Calculations with PET-MAD-S 1.6 in UPET are used to find, among 14 arsenic-doped crystals, a crystal whose substitution energy equals 0.41 eV to within 0.07 eV. Only one candidate is calculated at a time.

Values of change in volume per atom from earlier calculations are given below for all candidates.

```
candidate  crystal structure                                                               defect  change in volume (%)
FeSi               CsCl type                                           As-doped, cell of 32 atoms                   1.2
Nb4CoP                P4/mcc                                           As-doped, cell of 24 atoms                   1.1
Pb2SeS                  Pmmn                                           As-doped, cell of 32 atoms                  -0.3
ThSb2                   Cmme  As-doped, +1.5% biaxial strain in the (110) plane, cell of 24 atoms                  -0.6
Nb3Ge                  Pm-3n                                           As-doped, cell of 32 atoms                  -0.2
Si2Sn                  P-3m1                                           As-doped, cell of 24 atoms                   0.6
Si5GeSn2                 R3m                                           As-doped, cell of 48 atoms                   0.4
Hf2Ge                 I4/mcm                                           As-doped, cell of 24 atoms                  -0.1
ThRu2Ge2              I4/mmm                                           As-doped, cell of 25 atoms                  -0.1
SiGe9                    R3m                                           As-doped, cell of 40 atoms                   0.4
AlIn4P5                  I-4                                           As-doped, cell of 30 atoms                   0.7
HfTiSi2               Pmn2_1                                           As-doped, cell of 32 atoms                   0.4
RhGe                   P2_13                                           As-doped, cell of 32 atoms                   0.8
Si5Ge3                   R3m                                           As-doped, cell of 32 atoms                   0.0
```

Earlier results for arsenic-doped crystals show that those with a larger change in volume per atom mostly have a higher substitution energy. This was used to guide the choice of candidates.

1. The first candidate is As-doped ThSb2, for which a substitution energy of -0.41 eV is obtained.
2. With the result below the target, As-doped Si5Ge3 is selected next for its larger change in volume per atom of 0.0 %. This yields 0.20 eV.
3. Since the value is too low, the search moves to a larger change in volume per atom. For As-doped Si5GeSn2, with 0.4 %, 0.19 eV is obtained.
4. Contrary to the expected trend, the value for As-doped Si5GeSn2 lies further from the target. This shows that the change in volume per atom is not the only relevant factor, and further candidates are calculated. As the value falls short of the target, a candidate with a larger change in volume per atom is chosen, namely As-doped AlIn4P5 (0.7 %), which yields 0.04 eV.
5. For As-doped AlIn4P5, the deviation from the target increased rather than decreased, indicating that the change in volume per atom does not fully account for the result. The search proceeds nonetheless. A crystal with a larger change in volume per atom is required because the result lies below the target. As-doped Nb4CoP, with a change in volume per atom of 1.1 %, is calculated next and gives 0.89 eV.
6. A linear estimate from the two most recent results points to a change in volume per atom of about 0.9 %. The nearest remaining candidate is As-doped RhGe, with 0.8 %, for which 0.39 eV is obtained.

This is within the tolerance of the target, 0.41 eV, and this crystal is therefore identified as the one sought. The search ended after six runs.